The target is an elastic constant C11 of 69.29 GPa, within 2.00 GPa. The candidates are 9 crystals of space group P3m1. Each is calculated in turn with Stillinger-Weber in LAMMPS 22 Jul 2025. The mean nearest-neighbour distances below are taken from earlier calculations, one per candidate.

| candidate | mean nearest-neighbour distance (Å) |
|---|---|
| Zn3Cd3Te5Se | 2.65 |
| HgCdSe2 | 2.62 |
| Zn4TeSe2S | 2.45 |
| Cd4Hg2TeSe5 | 2.64 |
| Cd4TeSe2S | 2.61 |
| Hg4TeSe2S | 2.62 |
| Cd3Hg3Te5Se | 2.75 |
| Zn3Hg3Se2S4 | 2.43 |
| Zn2HgTe3 | 2.66 |

For crystals of space group P3m1, mean nearest-neighbour distances and elastic constants C11 mostly move in opposite directions in earlier results. So a larger mean nearest-neighbour distance points to a lower elastic constant C11. The choice follows this rule. Zn3Hg3Se2S4 is calculated first. Its elastic constant C11 is 114.23 GPa. The value is too high. We choose Cd4TeSe2S, whose mean nearest-neighbour distance is larger, at 2.61 Å. It returns 87.91 GPa. A straight line through the last two results puts the target at a mean nearest-neighbour distance of about 2.74 Å. Among those left, Cd3Hg3Te5Se comes nearest, at 2.75 Å. It gives 69.67 GPa. That is the crystal we wanted. The search took three runs.